We sought to identify which of 13 films that contain hafnium has an ionisation energy of 9.09 eV, to within 0.20 eV, by calculating the ionisation energy of one candidate at a time with HSE06@PBE in GPAW 26.7.0. Prior to these calculations, all structures were relaxed with PBEsol.

Prior calculations have established the band gap of all the candidates, and we summarise them as follows.

```
candidate,crystal structure,film,band gap (eV)
HfNF(110),half-Heusler,5.4 Å,4.03
ZrHfS4(010),P2_1/c,12.5 Å,1.94
HfO2(100),rutile,12.0 Å,5.93
HfSiC2(11-20),P6_3mc,8.4 Å,1.26
Li2HfF6(10-10),P-31m,4.3 Å,9.45
HfGeO4(100),Cmmm,6.5 Å,3.41
Hf3Sn3Se4O8(010),–,"7 Å, Se at the surface",1.42
Hf3W2O10(001),–,"8 Å, W at the surface",1.35
Sr2ZrHfO6(100),I4/m,5.7 Å,5.09
Hf3Si2O10(001),–,"8 Å, Si at the surface",5.31
HfSiO4(110),I4_1/amd,4.7 Å,5.79
Cs2HfCl6(111),Fm-3m,17.9 Å,5.82
ZrHfO4(100),Pmmn,5.4 Å,4.32
```

Among films that contain hafnium, earlier results show that a larger band gap generally goes with a higher ionisation energy. This trend guided the choice of candidates. The first candidate, ZrHfO4(100), gave an ionisation energy of 5.84 eV. To raise the value, a candidate with a larger band gap was selected. Li2HfF6(10-10), with 9.45 eV, gave 10.47 eV. Since the value was too high, HfO2(100) was calculated next, its band gap of 5.93 eV being smaller. The result was 8.95 eV. As the value lies within the tolerance, this is the crystal sought, found after three runs.